# Exercise: adjusting the biaxial strain in the (0001) plane to set the volume per atom of TaWN2 (P3m1)

At what biaxial strain in the (0001) plane does the volume per atom of TaWN2 (P3m1) reach 12.029 Å³, to within 0.020 Å³? We answer this with calculations using PBEsol in SIESTA. Calculations are possible at -1.6, -0.8, 0, +0.8 and +1.6 %, but not at any setting in between.

At 0 %, the first calculation gives 12.259 Å³. The current value is too high, and stretching a crystal usually gives it more volume. This points towards -1.6 %, where the result is 12.035 Å³. This is within the tolerance, so the search stops here.